Screening crystals that contain arsenic by volume per atom

Question: which of 11 crystals that contain arsenic has a volume per atom of 24.91 Å³, within 0.60 Å³? The volume per atom is calculated one candidate at a time with PBE in VASP.

Already available for all candidates is the mean atomic mass:

```json
[
  {"candidate": "AlAs4", "structure": "P-4m2", "mean atomic mass (u)": 65.33},
  {"candidate": "SiAs5", "structure": "P-43m", "mean atomic mass (u)": 67.12},
  {"candidate": "BiAs2", "structure": "cubic Laves", "mean atomic mass (u)": 119.61},
  {"candidate": "TlAs2", "structure": "P4/nmm", "mean atomic mass (u)": 118.07},
  {"candidate": "RbAs2", "structure": "I4/mcm", "mean atomic mass (u)": 78.44},
  {"candidate": "RbPd3As", "structure": "Pm-3m", "mean atomic mass (u)": 95.93},
  {"candidate": "AsF", "structure": "zinc blende", "mean atomic mass (u)": 46.96},
  {"candidate": "Ga4As3N", "structure": "I4/mmm", "mean atomic mass (u)": 64.71},
  {"candidate": "Si5As3", "structure": "Cm", "mean atomic mass (u)": 45.65},
  {"candidate": "SbAs", "structure": "zinc blende", "mean atomic mass (u)": 98.34},
  {"candidate": "BaAg2As2", "structure": "I4/mmm", "mean atomic mass (u)": 100.58}
]
```

In earlier results for crystals that contain arsenic, mean atomic mass and volume per atom mostly rise together: a higher mean atomic mass goes with a larger volume per atom. The next candidate is chosen on that basis.

The search starts at AsF, which gives a volume per atom of 19.69 Å³. Too low. AlAs4, whose mean atomic mass is 65.33 u, is higher in mean atomic mass and gives 24.50 Å³. This crystal is the one that was looked for, and the search ends.